**Worked example: a target Debye temperature among crystals of three elements**

Among 13 crystals of three elements, we seek a Debye temperature of 297 K, within 10 K. Each trial is one PBE calculation in VASP 6.6.1.

Below, mean nearest-neighbour distance for each candidate, taken from earlier calculations.

```
candidate         structure  mean nearest-neighbour distance (Å)
K2SiF6                Fm-3m                                1.992
InBP2                 P-4m2                                2.188
Li6CdO4            P4_2/nmc                                1.963
RbMgF3     cubic perovskite                                2.232
NbCu3S4               P-43m                                2.339
NaLiCl2              P4/mmm                                2.729
Na4BrCl3             I4/mmm                                2.851
Cs2SnBr6              Fm-3m                                2.951
Rb2SnF6               P-3m1                                2.232
RbTaO3                 P4mm                                2.110
Si5PbC6                P31m                                1.922
Zn2In2O5           P6_3/mmc                                2.043
LaYO3                  P3m1                                2.333
```

Earlier results for crystals of three elements show that a larger mean nearest-neighbour distance mostly goes with a lower Debye temperature. This guides the choice. Candidate 1 is RbTaO3, which gives 403 K. Too high, so the next pick has a larger mean nearest-neighbour distance: LaYO3, 2.333 Å, giving 307 K. Its value matches 297 K within the tolerance, so this is the crystal looked for.